Matching a required Young's modulus among crystals of space group C2/m

A Young's modulus of 70.00 GPa, within 10.00 GPa, is the target for a search among 12 crystals of space group C2/m. The calculations use PET-OMat-S in UPET 0.3.1, one candidate after another. From earlier calculations, the candidates have the following values of formation energy:

```
candidate  formation energy (eV/atom)
HfNb4N5                        -1.135
Al6Sn                           0.079
Al5Cu3Ag2                      -0.118
NiCu6                           0.001
TaNbV2C4                       -0.488
Al3Cu                          -0.054
TiAl6W                         -0.288
WMoSi4                         -0.409
Hf4ZnAu                        -0.318
Zr5Hf2N7                       -1.821
Fe6Co                          -0.013
TiNbAl6                        -0.408
```

For crystals of space group C2/m, earlier results link a higher formation energy to a lower Young's modulus in most cases. The choice of the next candidate follows this trend. The first candidate is Fe6Co, with a Young's modulus of 210.80 GPa. Too high, so the search moves to a higher formation energy. The choice is Al6Sn, with 0.079 eV/atom, which gives 37.57 GPa. The value is too low. With a lower formation energy of 0.001 eV/atom, NiCu6 is next and gives 149.34 GPa. No untried candidate has a formation energy between 0.001 eV/atom and 0.079 eV/atom, the range in which the results and the search rule place the wanted crystal. The search therefore stops without a find. Of the crystals computed, Al6Sn came closest, at 37.57 GPa.